A search over the biaxial strain in the (0001) plane for the strain normal to the plane of GaP (wurtzite)

The strain normal to the plane of GaP (wurtzite) depends on the biaxial strain in the (0001) plane, and the task is to find the setting at which it equals 0.243 % within 0.050 %. All calculations use PBE in VASP 6.6.1. Runs can be carried out only at -1.5, -0.75, +0.75 and +1.5 %, so the answer has to be found among these settings.

The initial run is made at +0.75 % and gives -0.256 %. A crystal that is stretched in a plane usually gets thinner across it, as is known from physics. With the current value too low, this fixes the side on which the next setting lies, and -1.5 % was therefore run. Its result was 0.535 %. Drawing a straight line through the last two runs places the target near -0.67 %. The closest setting that can be used is -0.75 %, and there the result is 0.262 %. This is close enough to the target to end the search, which took three runs in total.